Which of 13 crystals that contain scandium has a density of 5.6 g/cm³, within 0.1 g/cm³? We calculate the density one candidate at a time with PBEsol in Quantum ESPRESSO 7.5. We already have the mean atomic mass for each crystal, listed below.

```json
[
  {"candidate": "Y3Sc2AlN6", "structure": "Cm", "mean atomic mass (u)": 39.0},
  {"candidate": "ScTi3C4", "structure": "Cmmm", "mean atomic mass (u)": 29.6},
  {"candidate": "Ba2ScBiO6", "structure": "P4/mmm", "mean atomic mass (u)": 62.5},
  {"candidate": "ScBSb2", "structure": "P3m1", "mean atomic mass (u)": 74.8},
  {"candidate": "ScAl3O6", "structure": "Cm", "mean atomic mass (u)": 22.2},
  {"candidate": "BaScBO3F2", "structure": "P-62c", "mean atomic mass (u)": 34.9},
  {"candidate": "ScF3", "structure": "ReO3 type", "mean atomic mass (u)": 25.5},
  {"candidate": "ScGaCu2O4", "structure": "P-3m1", "mean atomic mass (u)": 38.2},
  {"candidate": "ScZn2S3F", "structure": "P-6m2", "mean atomic mass (u)": 41.6},
  {"candidate": "Sc5HfFeSb2", "structure": "Amm2", "mean atomic mass (u)": 78.1},
  {"candidate": "YSc2", "structure": "R-3m", "mean atomic mass (u)": 59.6},
  {"candidate": "ScGaCu2O4", "structure": "C2/m", "mean atomic mass (u)": 38.2},
  {"candidate": "LiSc", "structure": "C2/m", "mean atomic mass (u)": 25.9}
]
```

For crystals that contain scandium, those with a higher mean atomic mass mostly have a higher density. We use this to choose the next candidate. First candidate: Sc5HfFeSb2, with 6.2 g/cm³. Above target. ScBSb2 has a lower mean atomic mass, 74.8 u, and gives 5.5 g/cm³. This crystal fits, and the search is done after two runs.